## Finding the biaxial strain in the (001) plane that gives GaAlP2 (Pmn2_1) the wanted strain normal to the plane

At which biaxial strain in the (001) plane does the strain normal to the plane of GaAlP2 (Pmn2_1) reach 3.2 %, within 0.3 %? We answered this with calculations using PET-OMAD-S+D3(BJ) in UPET. The available runs are restricted to -3, -1.5, +1.5 and +3 %, and intermediate settings were not computed.

The first run, at +1.5 %, gives -1.6 %.

Given that a crystal that is stretched in a plane usually gets thinner across it, a value that is too low points toward -1.5 %, and the run there gave 1.6 %.

A linear estimate from the last two runs points to about -3.0 %. We used -3 %, as near to this as possible, and found 3.1 %.

This lies within the tolerance around the target of 3.2 %, so the search ends after three runs.

All of these runs are collected in the following table in the order in which they were carried out.

```
strain (%)  normal strain (%)
1.5                      -1.6
-1.5                      1.6
-3                        3.1
```